Ge11Sn5 (P3m1): finding the pressure that gives a chosen lattice parameter a

Using PBEsol in GPAW 26.7.0, I searched for the pressure that brings the lattice parameter a of Ge11Sn5 (P3m1) to 4.151 Å, within 0.004 Å. Runs can be done at 0, 1, 2 and 3 GPa and at no other setting.

The first run, at 0 GPa, gave 4.206 Å.

At this point the result was too high. It is known that pressure usually shortens the lattice parameters, and that told me which side to search on. The next setting was 2 GPa, with a result of 4.160 Å.

The value moved the right way, not far enough. At 3 GPa, further on, I got 4.140 Å.

No setting met the tolerance. The target of 4.151 Å lies between the results for 2 GPa and 3 GPa, which are neighbouring settings, but neither result is close enough. The closer of the two is 2 GPa, at 4.160 Å. A straight line between the two results reaches the target at about 2.5 GPa.